**Search over strain along [1-100] under uniaxial stress for a given mean nearest-neighbour distance of MgHgTeSe (R3m)**

This search determines the strain along [1-100] under uniaxial stress that gives MgHgTeSe (R3m) a mean nearest-neighbour distance of 2.669 Å within 0.001 Å. Each run is a PBEsol calculation in VASP 6.6.1. No runs can be made at settings other than -4.5, -3, -1.5 and 0 %.

At 0 %, the first calculation gives 2.677 Å. The next run uses −3 % and gives 2.662 Å. It was chosen because the value so far is too high and stretching a crystal usually moves its atoms apart.

A linear estimate based on the last two runs gives roughly −1.6 %. The next run uses −1.5 %, nearest to that, and yields 2.669 Å. This is within the tolerance, and the search ends here.